Pressure needed to reach a target density for CoNiPt2Si2 (R3m)

Goal: find the pressure at which CoNiPt2Si2 (R3m) has a density of 11.89 g/cm³ within 0.05 g/cm³, using PBEsol calculations in VASP. At settings other than 0, 5, 10 and 20 GPa, no runs can be done.

Starting at 0 GPa yields 11.60 g/cm³. It is known that pressure raises the density. With the current value too low, that points to 5 GPa, and the run there gives 11.88 g/cm³. The target of 11.89 g/cm³ is met within the tolerance, and the search is complete after two runs.